Which of 11 crystals of three elements has an elastic constant C12 of 113.8 GPa, within 6.0 GPa? The elastic constant C12 is calculated with PET-MAD-S 1.6 in UPET, one candidate at a time.

Each candidate's volume per atom is already known from past calculations. The table gathers them in one place.

| candidate | volume per atom (Å³) |
|---|---|
| Ga3Ir4Si (Im-3m) | 13.638 |
| Sn3Te2S (I4/mmm) | 30.069 |
| Cs4ZnCl6 (Im-3m) | 41.878 |
| GaBP2 (P-4m2) | 15.583 |
| K5AgTe3 (P-62m) | 43.807 |
| AlInAs2 (P3m1) | 25.586 |
| Nb4CS3 (P3m1) | 14.798 |
| Ge5SnN8 (F-43m) | 10.441 |
| KClF2 (R-3m) | 17.290 |
| SiGe3Pb2 (P3m1) | 28.413 |
| Mg3GaP (Pm-3m) | 22.684 |

For crystals of three elements, the volume per atom and the elastic constant C12 tend to move in opposite directions. Earlier results show that a larger volume per atom mostly means a lower elastic constant C12. The search follows that hint. The first calculation is for K5AgTe3. It yields 17.3 GPa. This is below the target. A candidate with a smaller volume per atom should help, and SiGe3Pb2 has one, at 28.413 Å³. Its result is 34.5 GPa. That is too low, so the next candidate should have a smaller volume per atom. The choice is Nb4CS3, whose volume per atom is 14.798 Å³. It gives 110.2 GPa. This crystal is the one the search was looking for.